### Which of the crystals of space group Cm has the wanted effective hole mass

We look for an effective hole mass of 0.675 mₑ, within 0.100 mₑ, among 13 crystals of space group Cm. Each candidate gets its own rSCAN calculation in VASP. These calculations start from structures already relaxed with PBE. Below are the candidates with their band gap, taken from earlier calculations.

| candidate | band gap (eV) |
|---|---|
| Al2GaInO6 | 3.17 |
| Si3Ge5Sn2 | 0.30 |
| AlGa3O6 | 3.04 |
| Cd4HgTe3S2 | 0.46 |
| Al6Sb3AsP2 | 0.74 |
| ZnCdSeS | 1.45 |
| Ga4SbAs4P | 0.43 |
| Pt2Sn2SeS7 | 0.92 |
| AlGa4As4P | 1.16 |
| Al3GaB2As6 | 0.58 |
| CdPbSeS | 1.52 |
| GaAlSb2 | 0.81 |
| Hf2Pt2SeS7 | 0.76 |

We rely on a trend seen in crystals of space group Cm. There, the effective hole mass is mostly larger when the band gap is larger. The trend applies only to crystals of space group Cm.

1. The first candidate is Cd4HgTe3S2. Its effective hole mass comes out at 0.158 mₑ.
2. The value falls short. A larger band gap should help, so Pt2Sn2SeS7 (0.92 eV) is next. It gives 0.754 mₑ.

The result matches the target within the tolerance. The search ends with this crystal after two runs.